**Exercise: the biaxial strain in the (100) plane that gives Al3InSb4 (Pmm2) a chosen volume per atom**

At what biaxial strain in the (100) plane is the volume per atom of Al3InSb4 (Pmm2) equal to 29.79 Å³, within 0.05 Å³? We answer with PBE+D3(BJ) runs in CP2K. We may compute the crystal at -2.25, -1.5, -0.75 and 0 % and at no other setting.

At 0 %, the first run gives 30.69 Å³.

So far the result is too high, and stretching a crystal usually gives it more volume. This points to -0.75 %, which gives 30.38 Å³.

Drawing a straight line through the last two points puts the target near -2.18 %. We run the nearest setting, -2.25 %, and get 29.78 Å³.

This matches 29.79 Å³ within the tolerance, which ends the search.